Finding the biaxial strain in the (010) plane that gives La2SO6 (C2/c) a chosen mean nearest-neighbour distance

Calculations with CHGNet 0.3.0 in the chgnet package are used to find the biaxial strain in the (010) plane at which La2SO6 (C2/c) has a mean nearest-neighbour distance of 1.8804 Å, to within 0.0005 Å. The choice is limited to -0.8, 0, +0.8 and +1.6 %, because runs were possible only at these settings.

Starting at 0 % gives a value of 1.8848 Å. Too high so far, and with only one run the direction is not known. A second run at -0.8 % gives 1.8882 Å. A linear estimate from the last two runs puts the target at about +1.04 %, so the next run is at +0.8 %, the nearest setting available. It gives 1.8807 Å. With 1.8807 Å at +0.8 %, the target is met after three runs.